Which of 12 crystals of space group P4/mmm has an elastic constant C13 of 174.3 GPa, within 4.0 GPa? The elastic constant C13 is calculated with SevenNet-0 in SevenNet 0.13.0, one candidate at a time. Earlier calculations already give the formation energy of each candidate:

```
candidate  formation energy (eV/atom)
TiCo6Mo                        −0.166
GePb3Se4                       −0.452
ZrInCN                         −0.245
GaNiPt6                        −0.246
VRuSi4                         −0.315
Ca2TiSnO6                      −2.614
ZrHfCd2O6                      −2.179
Al5CoNi4                       −0.667
Ba2HfTiO6                      −3.265
Ta3Nb                          −0.008
SrRu2PbO6                      −1.354
Fe3Co2Pt                       −0.092
```

For crystals of space group P4/mmm, earlier data suggest the formation energy and the elastic constant C13 mostly rise together: a higher formation energy usually means a higher elastic constant C13. This steers the search. We start with SrRu2PbO6. Its elastic constant C13 comes out at 136.6 GPa. Below target. Next is GePb3Se4, chosen for its higher formation energy (−0.452 eV/atom), and it gives 9.0 GPa. The value for GePb3Se4 drifted away from the target despite its formation energy. So formation energy is not all that matters, and the search carries on. Since the value falls short, we turn to Fe3Co2Pt, with a higher formation energy of −0.092 eV/atom. The result is 119.2 GPa. Too low, so the next pick has a higher formation energy. That is Ta3Nb, at −0.008 eV/atom, and it comes out at 176.8 GPa. That is a match, which ends the search after four runs.